# Strain along [100] under uniaxial stress needed for a chosen mean nearest-neighbour distance in In2PN (Pmc2_1)

This search uses PBEsol in the unnamed code to find out at which strain along [100] under uniaxial stress the mean nearest-neighbour distance of In2PN (Pmc2_1) comes to 2.272 Å, within 0.001 Å. The available settings are limited to -2, -1, 0, +1 and +2 %.

At 0 %, the first result is 2.266 Å. +1 % comes next, because the value is too low and stretching a crystal usually moves its atoms apart. This run gives 2.269 Å. A straight line through the last two runs reaches the target at about +2.0 %. The nearest available setting is +2 %, which gives 2.272 Å. That falls within tolerance, which finishes the search in three runs.